Which of 8 crystals of space group P2/m has a formation energy of -1.7246 eV/atom, within 0.1000 eV/atom? We calculate the formation energy for one candidate at a time with SevenNet-0 in SevenNet 0.13.0.

For each candidate the mean nearest-neighbour distance is already known from previous calculations, as shown below.

```
candidate   mean nearest-neighbour distance (Å)
Ca3Cu2HgO6                               2.0798
CoNi2Pt                                  2.5594
FeMo3N4                                  2.1467
ZrHf3O8                                  2.0997
TaSbO5                                   1.9500
ZrNb3O8                                  2.0435
MnCu5                                    2.5608
La4SeSO4                                 2.5413
```

Earlier results for crystals of space group P2/m show that those with a larger mean nearest-neighbour distance mostly have a higher formation energy. This guides the choice of the next candidate.

Starting with MnCu5, we get 0.0940 eV/atom.

The result exceeds the target. We pick a crystal with a smaller mean nearest-neighbour distance, FeMo3N4 at 2.1467 Å, and obtain -0.3971 eV/atom.

The value is too high. ZrNb3O8, with a smaller mean nearest-neighbour distance of 2.0435 Å, comes next and gives -2.6406 eV/atom.

A straight line through the last two results puts the target at a mean nearest-neighbour distance of about 2.0856 Å. Of those left, Ca3Cu2HgO6 comes nearest (2.0798 Å), and it gives -1.6608 eV/atom.

This crystal meets the target of -1.7246 eV/atom, and the search stops here.